At what biaxial strain in the (001) plane does the strain normal to the plane of TiNb3CN3 (P4/mmm) reach -0.94 %, within 0.09 %? Calculations with r2SCAN in VASP are used to answer this. The available settings are limited to -2, -1, +1 and +2 %.

At +2 %, the first run yields -1.18 %.

The value so far is too low. Since a crystal that is stretched in a plane usually gets thinner across it, the next setting is -1 %, which gives 0.56 %.

With the target bracketed by the runs at -1 % and +2 %, the next setting is +1 %, which gives -0.71 %.

Since -0.94 % falls between the results for the neighbouring settings +1 % and +2 %, and neither result is within the tolerance, no setting is accepted. The closest is +1 %, with -0.71 %. A straight line through both results meets the target at about +1.5 %.